Among 15 crystals of space group R3m, one is sought with a Fermi velocity of 5.5 ×10⁵ m/s, within 0.2 ×10⁵ m/s. Since each Fermi velocity must be calculated with AM05 in SIESTA, the candidates are taken one by one. Each candidate's mean atomic mass is available beforehand and is shown in the table.

\begin{tabular}{lr}
\hline
candidate & mean atomic mass (u) \\
\hline
SnPbBiP & 141.5 \\
AuSbAsCl & 107.3 \\
NaTiBrN & 41.2 \\
AgTe3 & 122.7 \\
MnZnSeS & 57.8 \\
InTe3 & 124.4 \\
CuBiS2 & 84.2 \\
GaAuTeSe & 118.3 \\
SnPbBiAs & 152.5 \\
AuSbAsBr & 118.4 \\
WMoN & 97.9 \\
SbTe3 & 126.1 \\
CoPdSO & 53.4 \\
CuBiSe2 & 107.6 \\
AuSbAsI & 130.1 \\
\hline
\end{tabular}

Earlier results for crystals of space group R3m show that those with a higher mean atomic mass mostly have a higher Fermi velocity. This guides the choice of the next candidate.

The search opens with MnZnSeS. Its Fermi velocity is 2.8 ×10⁵ m/s. Since the value lies below the target, AuSbAsCl follows, with its higher mean atomic mass of 107.3 u. It yields 5.0 ×10⁵ m/s. According to a straight line through the last two points, the target lies at a mean atomic mass of about 118.5 u. The remaining candidate closest to this is AuSbAsBr (118.4 u), giving 5.3 ×10⁵ m/s. This agrees with the target of 5.5 ×10⁵ m/s within the tolerance, which identifies the crystal sought after three runs.